# Adjustment of pressure to reach a target volume per atom in AlCu2Ag (R-3m)

The question considered here is the pressure at which AlCu2Ag (R-3m) attains a volume per atom of 13.101 Å³, with a tolerance of 0.070 Å³. Calculations with PET-MAD-S 1.6, carried out in UPET 0.3.1, are used to answer it. Calculations are available only at 0, 4, 8 and 16 GPa.

A first calculation at 0 GPa yields 13.552 Å³. Pressure lowers the volume per atom, as is known. As the value so far is too high, the search continues with 8 GPa, which produces 12.803 Å³. A straight line through the two most recent results suggests the target near 4.8 GPa. The closest available setting is at 4 GPa, and there the value is 13.146 Å³. With this result inside the tolerance, the search is complete after three runs.

A complete list of the runs, in the order in which they were made, is given in the table below.

| pressure (GPa) | volume per atom (Å³) |
|---|---|
| 0 | 13.552 |
| 8 | 12.803 |
| 4 | 13.146 |